Using PET-OMat-S+D3(BJ) in UPET, we will search for the biaxial strain in the (110) plane at which the volume per atom of ZnSiAs2 (I-42d) comes to 21.36 Å³, allowing a deviation of 0.05 Å³. Before you choose, check which settings are available. The calculations exist only for -3.6, -2.4, -1.2 and 0 %.

To begin, a run at −2.4 % yields 20.72 Å³.

So far the value is too low. Since stretching a crystal usually gives it more volume, the next setting should lie on the side this points to, so we try −1.2 %. It gives 21.04 Å³.

Next, we draw a straight line through the last two points. It meets the target near 0.0 %, so we run at 0 %, the closest setting, and get 21.38 Å³.

We are now within the tolerance, which ends the search after three runs.